Finding the thickness of a hydrogen-capped film with (311) faces that gives Ge (diamond) a target band gap

At which thickness of a hydrogen-capped film with (311) faces does the band gap of Ge (diamond) reach 1.42 eV, within 0.07 eV? You answer this with PBEsol calculations in VASP. For this task, you pick your runs from 3.5, 5.2, 7 and 8.7 Å and from nothing else.

You start at 5.2 Å and obtain 1.79 eV. Too high, and with only one point you cannot tell the direction. The next run, at 3.5 Å, gives 2.41 eV. Wrong direction: the next run, at 8.7 Å, lies on the other side and gives 1.10 eV. Since the results at 5.2 Å and 8.7 Å bracket the target, you try 7 Å, which lies between them, and get 1.41 eV. The value is within the tolerance, and the search ends after four runs.

Here are all the runs so far, listed in the order in which they were done.

| thickness (Å) | band gap (eV) |
|---|---|
| 5.2 | 1.79 |
| 3.5 | 2.41 |
| 8.7 | 1.10 |
| 7 | 1.41 |